Goal: a net spin moment per atom of 1.1 μB, to within 0.1 μB. The candidates are 12 crystals that contain chromium. PBE calculations in Quantum ESPRESSO are run for one at a time.

From earlier calculations, we already have the mean nearest-neighbour distance for each candidate:

| candidate | mean nearest-neighbour distance (Å) |
|---|---|
| NaCrSeS (R3m) | 2.58 |
| CrTe (rock salt) | 2.87 |
| CrCuS2 (P-3m1) | 2.45 |
| Cr2CoPb (Heusler) | 2.76 |
| CrFePd2P2 (P-62m) | 2.39 |
| NbCrO4 (I-4m2) | 1.99 |
| CrMoO6 (P4/mmm) | 1.83 |
| HfCrF6 (Fm-3m) | 2.02 |
| Cr2TlCo (Heusler) | 2.75 |
| Cr5Te8 (P-3m1) | 2.74 |
| CrWN2 (Imm2) | 2.07 |
| CrWN2 (P-6m2) | 2.13 |

Among crystals that contain chromium, a larger mean nearest-neighbour distance mostly goes with a larger net spin moment per atom. Earlier results show this. We use it to pick the next candidate.

First up: CrTe, with a net spin moment per atom of 2.0 μB. That is too high. So a crystal with a smaller mean nearest-neighbour distance comes next: CrCuS2, whose mean nearest-neighbour distance is 2.45 Å. It gives 0.7 μB. Linear estimate: mean nearest-neighbour distance near 2.58 Å. Of the remaining crystals, NaCrSeS is closest (2.58 Å). The calculation gives 0.8 μB. That is too low. So a crystal with a larger mean nearest-neighbour distance comes next: Cr5Te8, whose mean nearest-neighbour distance is 2.74 Å. It gives 1.1 μB. It meets the tolerance. This crystal is the answer, found after four runs.